### Adjusting the thickness of a film with (0001) faces to reach a target minimum direct gap in Na3Sb (P6_3/mmc)

At which thickness of a film with (0001) faces does the minimum direct gap of Na3Sb (P6_3/mmc) come to 0.535 eV, within 0.004 eV? This is found out here by a series of calculations with LDA, carried out in Quantum ESPRESSO 7.5. A different method, PBEsol, had been used to relax the crystal structures before these calculations were made. It should be kept in mind that runs are possible at 4.7, 9.5, 14.2 and 18.9 Å and at no other settings.

To begin with, a calculation is made at 14.2 Å. It gives 0.480 eV.

Since the value is too low and the right direction is not yet known, a second run is made at 4.7 Å. This gives 0.538 eV. The result is close enough to the target, 0.535 eV, and no further runs are needed. In total, two runs were made.